# Search over pressure for the Fermi velocity of CoSi2 (fluorite)

This search looks for the pressure that gives CoSi2 (fluorite) a Fermi velocity of 7.96 ×10⁵ m/s, with a tolerance of 0.01 ×10⁵ m/s. All runs use r2SCAN in VASP. Runs are available only at 0, 1.5, 3, 4.5 and 6 GPa.

The first run, at 0 GPa, gives 7.91 ×10⁵ m/s. An end-of-range setting was used first. Its value was too low, and only one direction was left open. The next run, at 3 GPa, gave 8.00 ×10⁵ m/s. By a straight line through the two latest values, the target lies at about 1.7 GPa. At 1.5 GPa, the nearest setting, the result is 7.96 ×10⁵ m/s. This is within the tolerance. The search ends after three runs.

The table below lists all runs described above, in the order in which they were made.

```
pressure (GPa)  mean Fermi velocity (×10⁵ m/s)
0                                         7.91
3                                         8.00
1.5                                       7.96
```